Crystals that contain palladium with a given net spin moment per atom

Which of 12 crystals that contain palladium has a net spin moment per atom of 1.08 μB, within 0.03 μB? The net spin moment per atom is calculated with PBEsol in FLEUR MaX-R8.1, one candidate at a time. Structures used here come from an earlier relaxation with PBE.

The following values of density of states near the Fermi level come from earlier calculations on the candidates.

| candidate | structure | DOS within 0.2 eV of the Fermi level (states/eV per atom) |
|---|---|---|
| Co2NiPd | P-6m2 | 1.07 |
| Co2NiPd | Pmmm | 1.21 |
| FeCoPd2 | F-43m | 1.05 |
| CoPd | P3m1 | 1.04 |
| SmAl2Pd2 | I4/mmm | 2.41 |
| NdPd2As2 | I4/mmm | 3.49 |
| CoPd | C2/m | 1.20 |
| Co2PdRuGe2 | P-6m2 | 1.30 |
| Ni3Pd | Cu3Au type | 1.72 |
| Co3Pd | P-6m2 | 1.04 |
| Ni2PdPt | P4mm | 1.48 |
| MnCoPd2 | Pmmm | 0.85 |

Earlier results for crystals that contain palladium show that those with a higher density of states near the Fermi level mostly have a smaller net spin moment per atom. This trend guides the choice of candidates, and it applies only to crystals that contain palladium.

Starting with Co3Pd, the calculated net spin moment per atom is 1.36 μB.

This is too high, so a crystal with a higher density of states near the Fermi level is next: Ni2PdPt, with 1.48 states/eV per atom. It gives 0.49 μB.

Linear estimate: a density of states near the Fermi level of about 1.18 states/eV per atom. The nearest remaining candidate, CoPd (C2/m) (1.20 states/eV per atom), gives 1.11 μB.

The value lies within the tolerance, so this crystal is the answer to the search.